This section looks for a crystal among 14 crystals of space group P4/mmm whose band gap is 4.829 eV, within 0.100 eV. Candidates are calculated one after another with HSE06@PBE in GPAW 26.7.0. The geometries come from an earlier relaxation with PBE. The mean atomic mass is already known for every candidate and is listed below.

```
candidate   mean atomic mass (u)
LiYHf2O6                   54.88
BaSrF4                     50.16
K2PtCl4                    59.30
Ba2Sn3PbO9                 65.47
Mg3ZnO4                    25.29
Cs2GePbCl6                 75.84
BaSrTeO                    92.14
SrZnSn2O6                  48.64
LaYAl2O6                   37.78
ZrHfGe2O6                  51.10
ZrHfPb2O6                  78.01
ZrHfSn2O6                  60.31
CsSnI2Cl                  108.17
HfAl2PbO6                  53.56
```

For crystals of space group P4/mmm, earlier results suggest that the band gap is mostly smaller where the mean atomic mass is higher. Candidates are chosen with this in mind.

First in line is BaSrTeO, with a band gap of 2.727 eV.

Too low. The search turns to Ba2Sn3PbO9, whose mean atomic mass of 65.47 u is lower, and finds 2.310 eV.

This does not fit the rule of thumb: the result for Ba2Sn3PbO9 is further from the target, showing that mean atomic mass alone does not settle it. The search continues. With the result too low, LaYAl2O6 follows, having a lower mean atomic mass of 37.78 u. It gives 4.862 eV.

The search ends here, since this crystal meets the target of 4.829 eV.